Biaxial strain in the (001) plane required for a specified density in TaCu3S4 (P-43m)

Objective: find the biaxial strain in the (001) plane at which the density of TaCu3S4 (P-43m) reaches 4.926 g/cm³, within 0.010 g/cm³. Method: vdW-DF-cx calculations in SIESTA 5.4.2. The set of permitted settings is -1.6, -0.8, 0, +0.8 and +1.6 %. Runs outside this set are not possible.

Run 1 at 0 %: 5.068 g/cm³.

Stretching a crystal usually lowers its density. With the value too high, this points to +1.6 % as the next setting. Result: 4.930 g/cm³. The target of 4.926 g/cm³ is met within tolerance, and the search stops here.